At what pressure does the density of HfSi3Ge2C2 (P3m1) equal 6.23 g/cm³ to within 0.03 g/cm³? This is determined by PBE calculations in GPAW. Calculations are available only at the following settings: 0, 4, 8, 12 and 16 GPa.

The first run, at 0 GPa, gives 5.96 g/cm³.

The setting 8 GPa is chosen next, since the value so far is too low and pressure raises the density. The calculation at 8 GPa gives 6.31 g/cm³.

The results at 0 GPa and 8 GPa lie on either side of the target. A run at 4 GPa, between them, gives 6.14 g/cm³.

Between the neighbouring settings 4 GPa and 8 GPa the result passes 6.23 g/cm³, yet both results lie outside the tolerance. The best available setting is 8 GPa, giving 6.31 g/cm³. A linear estimate puts the target at roughly 6.1 GPa.